The question considered here is which of 11 films that contain scandium reaches a surface energy of 1.179 J/m² to within 0.080 J/m². Calculations in GPAW with PBEsol address it, candidate by candidate.

Earlier calculations provide the mean nearest-neighbour distance for every candidate. These values are collected below.

```
candidate     crystal structure    film  mean nearest-neighbour distance (Å)
Sc3Sn(111)           Cu3Au type   5.1 Å                                 3.09
ScAlN2(010)                C2/m   7.6 Å                                 2.02
ScCoTe(110)        half-Heusler   8.4 Å                                 2.47
ScInO3(0001)                R-3  19.1 Å                                 2.06
ScN(001)              rock salt  11.2 Å                                 2.19
ScB2(11-20)              P6/mmm   7.8 Å                                 1.96
ScNbSi4(110)               F222   4.2 Å                                 2.51
ScCu(010)                  Cmcm  14.8 Å                                 2.64
ScNbGa2(110)             P4/mmm   8.2 Å                                 2.81
ScB12(001)                Fm-3m   7.4 Å                                 1.73
ScRu(110)             CsCl type  13.4 Å                                 2.71
```

Earlier results for films that contain scandium show that those with a larger mean nearest-neighbour distance mostly have a lower surface energy. This tendency guides the choice of candidates here.

For ScRu(110), the first crystal considered, the surface energy comes out as 2.032 J/m². Since the result exceeds the target, the next candidate is chosen with a larger mean nearest-neighbour distance. This is Sc3Sn(111), with a mean nearest-neighbour distance of 3.09 Å, and its calculation yields 1.201 J/m². As this value is within the tolerance of the target, the search is concluded, and this crystal is the one sought.